Target: a formation energy of −2.52 eV/atom, with a tolerance of 0.10 eV/atom, from a pool of 16 crystals of space group Cm. We calculate candidates one by one with r2SCAN in VASP 6.6.1. Listed below is the known mean atomic mass for each of the candidates.

```json
[
  {"candidate": "TiW2Si3", "mean atomic mass (u)": 83.30},
  {"candidate": "TaSiGe", "mean atomic mass (u)": 93.89},
  {"candidate": "HfW2MoSi5", "mean atomic mass (u)": 86.95},
  {"candidate": "Cd4HgTeSe4", "mean atomic mass (u)": 109.37},
  {"candidate": "Mg2ZnCd5O8", "mean atomic mass (u)": 50.25},
  {"candidate": "Al3Ga3SbAs3P2", "mean atomic mass (u)": 58.22},
  {"candidate": "AlGa4As3P2", "mean atomic mass (u)": 59.26},
  {"candidate": "Rb3TaNb2O9", "mean atomic mass (u)": 51.14},
  {"candidate": "Ga5InP6", "mean atomic mass (u)": 54.11},
  {"candidate": "TiWO4", "mean atomic mass (u)": 49.28},
  {"candidate": "Al2Ga4SbAs3P2", "mean atomic mass (u)": 61.78},
  {"candidate": "YScIn4N6", "mean atomic mass (u)": 56.43},
  {"candidate": "LuAlGa2O6", "mean atomic mass (u)": 43.74},
  {"candidate": "Sn7C", "mean atomic mass (u)": 105.37},
  {"candidate": "ScIn3N4", "mean atomic mass (u)": 55.68},
  {"candidate": "Zr3W3C5", "mean atomic mass (u)": 80.48}
]
```

We can use what is known for crystals of space group Cm. In earlier results, those with a higher mean atomic mass mostly had a higher formation energy, so that is how we pick.

The first candidate is AlGa4As3P2, and its formation energy comes out as −0.52 eV/atom. Above the target, so a lower mean atomic mass is next: LuAlGa2O6 with 43.74 u. Result: −2.74 eV/atom. Fit a straight line to the last two results and the target falls at a mean atomic mass of roughly 45.28 u. We take TiWO4, with 49.28 u, and get −2.58 eV/atom. TiWO4 meets the target with −2.58 eV/atom, after three runs.